Finding the pressure at which Lu (hcp) reaches a target basal-plane product of resistivity and mean free path

To locate the pressure at which Lu (hcp) attains a basal-plane product of resistivity and mean free path of 13.4 ×10⁻¹⁶ Ω m² within 0.1 ×10⁻¹⁶ Ω m², we performed PBEsol calculations in the unnamed plane-wave code at several settings. The setup permits computations at 0, 2, 4 and 8 GPa, and no further settings are included in the series.

A first calculation at 2 GPa gives a value of 12.9 ×10⁻¹⁶ Ω m². Since the value is too low and a single point cannot indicate which way to proceed, a second run at 0 GPa follows. It gives 13.5 ×10⁻¹⁶ Ω m². With this value inside the tolerance, the search is complete after two runs. If the runs are interpolated, the setting at which the value is exactly 13.4 ×10⁻¹⁶ Ω m² comes to about 0.33 GPa.